For Li3LaMn2 (P6/mmm), the strain along [1-100] under uniaxial stress is sought at which the transverse strain comes to -0.774 % (within 0.070 %). Calculations with PBEsol in GPAW were used for this. Only a fixed set of settings can be used for the runs, namely -2.4, -1.2, +1.2 and +2.4 %.

The first run, at +1.2 %, gives -0.352 %.

The value so far is too high. Since a crystal that is stretched in one direction usually shrinks across it, the next run uses +2.4 %, which gives -0.754 %. This falls within the tolerance, so the search is complete after two runs.